### Which of the crystals of space group I-42m has the wanted volume per atom?

Using PBE+D3(BJ) in CP2K, we calculate the volume per atom of 10 crystals of space group I-42m one at a time until one comes to 18.6 Å³, within 0.4 Å³. Each candidate comes with a known mean atomic mass, as listed below.

| candidate | mean atomic mass (u) |
|---|---|
| AlGaIn2Sb4 | 101.67 |
| CdCu2SnTe4 | 108.58 |
| ZnCu2GeSe4 | 72.62 |
| CdCu2SnS4 | 60.81 |
| K2AlInTe4 | 91.30 |
| In2CdSe4 | 93.99 |
| In4SbP3 | 84.25 |
| Li3PS4 | 22.50 |
| Al4As3P | 45.46 |
| In4SbAs3 | 100.73 |

Within crystals of space group I-42m, earlier results show the mean atomic masses and volumes per atom mostly rising together, with a higher mean atomic mass usually meaning a larger volume per atom. This is what guides our choice.

We start with CdCu2SnS4, which gives 21.2 Å³. To bring the result down, we choose Al4As3P, whose mean atomic mass is lower at 45.46 u. The calculation gives 22.2 Å³. For Al4As3P the result moved the wrong way, against the rule of thumb, which shows that the mean atomic mass does not settle everything. The search continues. To bring the result down, we choose Li3PS4, whose mean atomic mass is lower at 22.50 u. The calculation gives 18.6 Å³. The value agrees with the target within the tolerance, and the search is complete after three runs.